The question here is which pressure brings the lattice parameter a of Zr2I3Br3 (Pm) to 6.529 Å, within 0.010 Å. We answer it with LDA calculations in CP2K. Runs are possible at 0, 0.5, 1 and 1.5 GPa, and at no other settings.

A first calculation at 0 GPa yields 6.694 Å.

Physics gives a clear hint here, since pressure usually shortens the lattice parameters. As the value so far is too high, the next step is 0.5 GPa, which yields 6.618 Å.

On a straight line through the last two points, the target sits at about 1.09 GPa. The closest setting available is 1 GPa, with a result of 6.559 Å.

That step went the right way but not far enough, so the next run is at 1.5 GPa, further on. It gives 6.508 Å.

The search ends without a match. Settings 1 GPa and 1.5 GPa sit next to each other and bracket the target of 6.529 Å, but both results miss it by more than the tolerance. Of the two, 1.5 GPa comes closer, with 6.508 Å. Drawing a straight line between them puts the target at roughly 1.29 GPa.